The aim here is to find the pressure that gives GaAlN2 (Pmn2_1) a lattice parameter a of 3.138 Å, within 0.002 Å. I ran the calculations with TPSS in VASP. The settings are limited to 0, 2, 4 and 6 GPa, so any run has to use one of them.

The search began at 2 GPa, with a result of 3.151 Å. The current value is too high. Pressure usually shortens the lattice parameters, so I chose 4 GPa as the next setting. It gave 3.141 Å. That moved toward the target without reaching it. I continued to 6 GPa and got 3.132 Å. This search ended without a match. 4 GPa and 6 GPa are next to each other among the available settings, and their results enclose 3.138 Å, yet both fall outside the tolerance. I record 4 GPa as the closest, with 3.141 Å. Interpolating linearly between them puts the target at about 4.7 GPa.